## Searching over biaxial strain in the (001) plane for a target density in MgZn2Cd2Te5 (Imm2)

Using PBEsol in VASP 6.6.1, I searched for the biaxial strain in the (001) plane that brings the density of MgZn2Cd2Te5 (Imm2) to 5.371 g/cm³, within 0.008 g/cm³. The settings are limited to -2, -1, 0, +1 and +2 %, so any run has to use one of them.

I started at -1 %, which gave 5.417 g/cm³. The value so far is too high. Since stretching a crystal usually lowers its density, I moved to +1 %, which gave 5.336 g/cm³. The last two runs put the target at about +0.1 % on a straight line. At 0 %, the nearest available setting, I got 5.375 g/cm³. Since this lies within the tolerance, no further runs were needed. The search took three runs in total.